Sought here is the pressure that gives GeO2 (P6_222) a lattice parameter a of 4.9991 Å within 0.0400 Å. The values come from PET-OMat-S+D3(BJ) in UPET. Runs are possible only at 0, 4, 8 and 12 GPa.

The search begins at 0 GPa, with a result of 5.3819 Å. So far the result is too high. Because pressure usually shortens the lattice parameters, the search turns to 4 GPa. The run there gives 5.2540 Å. Drawing a straight line through the last two points puts the target near 12.0 GPa, so 12 GPa comes next and gives 4.8693 Å. By a linear estimate, the target lies at about 9.3 GPa. Running at the nearest setting, 8 GPa, yields 5.0792 Å. The search ends without a match. Results for 8 GPa and 12 GPa, which are neighbours among the available settings, lie on either side of 4.9991 Å, yet both fall outside the tolerance. The nearer one is 8 GPa, with 5.0792 Å. Linear interpolation puts the target at roughly 9.5 GPa.